Which of 12 crystals of space group I4/mmm has a transverse speed of sound of 3.71 km/s, within 0.10 km/s? To find out, I calculated the transverse speed of sound for one candidate at a time. I used PBEsol in the unnamed code.

Earlier calculations provide the volume per atom of all candidates. These values are listed below.

| candidate | volume per atom (Å³) |
|---|---|
| Hf4TiN5 | 11.06 |
| Pb3Te2S | 30.95 |
| AlFe7 | 11.06 |
| Ba2Ca3As2O2 | 24.04 |
| Ti3VC4 | 9.57 |
| ThAl8Ni4 | 14.50 |
| WSi2 | 13.36 |
| K4IBr2Cl | 31.54 |
| V7Cu | 12.77 |
| Cu2AgPt | 13.55 |
| ThAl8Pd4 | 16.22 |
| K4I2BrCl | 33.50 |

Earlier results for crystals of space group I4/mmm show a trend. Those with a larger volume per atom mostly have a lower transverse speed of sound. We use this to guide the choice. The first candidate is K4I2BrCl. Its transverse speed of sound comes out as 1.61 km/s. The result falls short of the target. The next crystal needs a smaller volume per atom. ThAl8Pd4 fits this with 16.22 Å³. Its result is 3.30 km/s. The last two results define a straight line. On this line, the target lies at a volume per atom of about 12.03 Å³. The next candidate is V7Cu, with 12.77 Å³. It gives 2.79 km/s. The result for V7Cu is further from the target than before. The rule of thumb predicted the opposite. So the volume per atom does not explain everything. The search continues from here. Since the value is too low, the search moves to a smaller volume per atom. The next candidate is Ti3VC4, with 9.57 Å³. It gives 6.22 km/s. This result is too high. So the next candidate should have a larger volume per atom. I chose Hf4TiN5, with a volume per atom of 11.06 Å³. It gives 3.76 km/s. The result lies within the tolerance. This crystal is the answer, found after five runs.